### Setting pressure to obtain a target volume per atom for NiCuRu (Imm2)

For NiCuRu (Imm2), the pressure was sought at which the volume per atom equalled 11.444 Å³ to within 0.020 Å³. The runs used PBEsol in GPAW 26.7.0. Only the settings 0, 2.5, 5, 7.5 and 10 GPa were available for the runs.

Starting at 10 GPa, the calculated value was 11.380 Å³. Because pressure lowers the volume per atom, a result that was too low indicated which side to search next. The workflow ran 5 GPa and obtained 11.590 Å³. The last two runs, joined by a straight line, pointed to about 8.5 GPa. At 7.5 GPa, the closest available setting, the result was 11.482 Å³. The target of 11.444 Å³ fell between the results of 7.5 GPa and 10 GPa, two neighbouring settings, and neither result was within the tolerance. The search therefore ended without a match. Of the two, 7.5 GPa came closest, with 11.482 Å³. Interpolating linearly between the two results gave an estimate of about 8.4 GPa for the target.

Each run from the steps above appears in the table below, listed in the order of execution.

| pressure (GPa) | volume per atom (Å³) |
|---|---|
| 10 | 11.380 |
| 5 | 11.590 |
| 7.5 | 11.482 |